At which biaxial strain in the (001) plane does the mean nearest-neighbour distance of TaGa3 (I4/mmm) reach 2.7313 Å, within 0.0050 Å? This is answered by calculations with PBEsol in VASP. Within this protocol, a run can be made at each of -1.2, 0, +1.2 and +2.4 %, and at no setting outside this list.

Run 1 is made at 0 %. It gives 2.6707 Å. So far the result is too low. It is known that stretching a crystal usually moves its atoms apart. The search therefore continues with +2.4 %, and the calculation returns 2.7348 Å.

This value satisfies the tolerance, so the protocol stops at this point. An exact value of 2.7313 Å would, by interpolation, lie at about +2.27 %.